This search looked for the strain along [100] under uniaxial stress that gave Nb2VMoO8 (Pm) a transverse strain of −0.457 %, within 0.080 %. The transverse strain was calculated with PBEsol, using VASP. Because runs were possible at -2, -1, +1 and +2 % only, the search was restricted to this set of settings.

The search began at −2 %, with a result of 0.791 %. At this point the value was too high. From physics, a crystal that is stretched in one direction usually shrinks across it. Following this, +1 % was run next and gave −0.416 %. Since this lay within the tolerance, no further runs were needed, and two runs had been made in total.